### Finding the biaxial strain in the (0001) plane that gives WS2 (R3m) the wanted volume per atom

We look for the biaxial strain in the (0001) plane that brings the volume per atom of WS2 (R3m) to 17.39 Å³, to within 0.05 Å³, calculating with PBE+D3(BJ) in VASP. Only the settings -3.6, -2.4, -1.2 and 0 % were available for the calculations.

Our first run is at −1.2 %, and it comes out at 17.05 Å³. The value so far is too low. Since stretching a crystal usually gives it more volume, the next setting should lie on the side that corrects this, so we try 0 %, which gives 17.36 Å³. That meets the target: at 0 % the value is 17.36 Å³, after two runs in total.